### BaBiO3 (C2/m): setting the mean nearest-neighbour distance by biaxial strain in the (001) plane

Target: a mean nearest-neighbour distance of 2.2567 Å for BaBiO3 (C2/m), within 0.0010 Å. The setting varied is biaxial strain in the (001) plane, and each run uses r2SCAN in VASP 6.6.1. The choice of setting is confined to -1.5, 0, +1.5 and +3 %.

At 0 %, the first result is 2.2615 Å. Because stretching a crystal usually moves its atoms apart, a value that is too high points towards -1.5 %. That setting yields 2.2560 Å.

That meets the target of 2.2567 Å within the tolerance, and the search stops after two runs. By interpolation between the runs, the setting for exactly 2.2567 Å is about -1.31 %.